Screening crystals that contain zinc by band gap

The question is which of 13 crystals that contain zinc has a band gap of 6.59 eV, to within 0.08 eV. The band gap is calculated for one candidate at a time with GPAW 26.7.0 at the HSE06@PBE level. All structures had been relaxed beforehand at the r2SCAN level.

The table below gives the mean atomic mass of each candidate, which is known in advance.

| candidate | structure | mean atomic mass (u) |
|---|---|---|
| MgZn3F8 | Immm | 31.04 |
| LiZnSb | P6_3mc | 64.69 |
| ZnPbS2 | P3m1 | 84.17 |
| MgZnCd2Se4 | Imm2 | 78.80 |
| Zn2SnO4 | Imma | 44.78 |
| Zn5HgTe6 | P3m1 | 107.76 |
| MgZn2O3 | Imm2 | 33.84 |
| Zn3TeSeS | Imm2 | 72.46 |
| Zn2TeSe | R3m | 84.33 |
| Zn6TeSe3S2 | P3m1 | 68.41 |
| MgZn2Se3 | Imm2 | 65.33 |
| MgZn3Cd4O8 | Pm | 49.88 |
| Zn2SeS | R3m | 60.45 |

Among crystals that contain zinc, a higher mean atomic mass has generally gone together with a smaller band gap in earlier results. The search makes use of this. We begin with Zn6TeSe3S2, which gives 1.15 eV. As the result falls short of the target, the next candidate should have a lower mean atomic mass. MgZn2O3, with 33.84 u, yields 3.27 eV. The next candidate, MgZn3F8, has a lower mean atomic mass, namely 31.04 u, since the last result was too low. Its value is 6.63 eV. This crystal therefore meets the requirement, and the search is complete.